Problem: determine the biaxial strain in the (111) plane that gives Mg3CdS4 (P-43m) a density of 2.98 g/cm³ ± 0.01 g/cm³. Method: PBEsol, as run in VASP 6.6.1. Only the settings -4.5, -3, -1.5 and 0 % can be computed.

A first calculation at 0 % gives 2.82 g/cm³. Result so far: too low. Physical basis for the next step: stretching a crystal usually lowers its density. Next setting: -3 %, giving 2.93 g/cm³.

A straight line through the last two runs reaches the target at about -4.4 %. The nearest available setting is -4.5 %, which gives 2.98 g/cm³. This is within the tolerance, so the search ends.